How we picked a crystal by its ionisation energy from films with (110) faces

The question was which of 12 films with (110) faces had an ionisation energy of 6.114 eV, within 0.080 eV. We calculated the ionisation energy one candidate at a time, with PW91 in GPAW. All the crystal structures had been relaxed beforehand with PBE, and those were the structures the calculations used.

The table below gave the band gap for every candidate, taken from earlier calculations.

| candidate | crystal structure | film | band gap (eV) |
|---|---|---|---|
| AgGaS2(110) | I-42d | 10.2 Å | 1.55 |
| ZnSiP2(110) | I-42d | 9.6 Å | 1.01 |
| SiGeO4(110) | C222_1 | 10.2 Å | 3.96 |
| CdS(110) | zinc blende | 16.8 Å | 1.36 |
| In2SbP(110) | – | 8 Å, Sb at the surface | 0.62 |
| PbTe(110) | rock salt | 18.6 Å | 0.79 |
| LiBO2(110) | I-42d | 4.5 Å | 5.01 |
| InSb(110) | zinc blende | 14.1 Å | 0.44 |
| ZnO(110) | zinc blende | 11.5 Å | 1.10 |
| SiGe(110) | zinc blende | 4.0 Å, H-capped | 2.26 |
| Li2O(110) | antifluorite | 14.7 Å | 3.43 |
| Zn3SO2(110) | Cmc2_1 | 15.5 Å | 1.55 |

Earlier work on films with (110) faces had shown that a larger band gap mostly meant a higher ionisation energy, so we chose accordingly.

1. We started with Zn3SO2(110), which gave 6.459 eV.
2. Since the result was above the target, we moved to a smaller band gap and took ZnSiP2(110) (1.01 eV), which gave 5.632 eV.
3. A straight line through the last two results put the target at a band gap of about 1.32 eV. Of the crystals left, CdS(110) came nearest, with 1.36 eV, and it gave 6.094 eV.

So this crystal was the one, and the search ended.